For ZrNbPb2O6 (P4/mmm), I searched for the strain along [100] under uniaxial stress that sets its transverse strain to 0.56 %, within 0.10 %, using PBEsol in VASP. I could only run the calculations at -2.4, -1.2, +1.2 and +2.4 %, so the answer has to come from those settings.

The first calculation, at -2.4 %, comes out at 1.00 %. So far the value was too high. It is well established that a crystal that is stretched in one direction usually shrinks across it, so the next setting to try was +1.2 %, and it gave -0.52 %. The linear estimate from the last two runs is about -1.4 %. The nearest setting I can use is -1.2 %, which gives 0.52 %. That is close enough to the target of 0.56 %, so the search ends after three runs.